The aim is to find, among 10 crystals that contain gallium, a crystal whose band gap is 1.211 eV to within 0.090 eV. Candidates are calculated one after another using HSE06 in the unnamed plane-wave code. Prior to these calculations, all structures were relaxed using r2SCAN. Known values of mean atomic mass for the candidates are listed in the following table.

| candidate | mean atomic mass (u) |
|---|---|
| AlGaIr2 (P4/mmm) | 120 |
| AlGa8Ni6 (R-3) | 62 |
| HfZn3AlGa2 (C2/m) | 77 |
| LaScGa2O6 (I-42m) | 42 |
| Ga5InSb6 (P3m1) | 99 |
| Ga2AsP (P3m1) | 61 |
| AlGa4As5 (R3m) | 68 |
| Sc3GaInN5 (R3m) | 39 |
| LiGa2CuTe4 (I-42m) | 90 |
| Sc3GaN4 (C2/m) | 33 |

In earlier results for crystals that contain gallium, the mean atomic mass and the band gap mostly move in opposite directions, so that a higher mean atomic mass tends to accompany a smaller band gap. This informs the choice of candidate. The search starts with HfZn3AlGa2, and the result is 0.000 eV. The last value being too low, Ga2AsP follows, with a lower mean atomic mass of 61 u. It returns 1.884 eV. A linear estimate places the target at a mean atomic mass of about 67 u. The closest remaining choice, AlGa4As5 with 68 u, returns 1.536 eV. For the target of 1.211 eV, the mean atomic mass should lie between 68 u and 77 u, according to the results obtained and the rule applied throughout the search. No untried candidate falls within that window, and the search therefore ends here without a result. The closest value, 1.536 eV, was found for AlGa4As5.